Which biaxial strain in the (001) plane gives ZrCu (CsCl type) the wanted in-plane stress

This search sought the biaxial strain in the (001) plane giving ZrCu (CsCl type) an in-plane stress of 0.874 GPa, within 0.070 GPa. All runs used LDA with VASP. Runs were possible only at -1.5, -0.75, +0.75 and +1.5 %.

Run 1 was made at +0.75 % and gave 0.307 GPa.

The last value came out too low. As more stretching needs more tensile stress, the appropriate side was clear, and +1.5 % produced 0.895 GPa.

The result fell inside the tolerance, so no further runs were made. The search took two runs.

The runs, interpolated, gave about +1.473 % as the setting for exactly 0.874 GPa.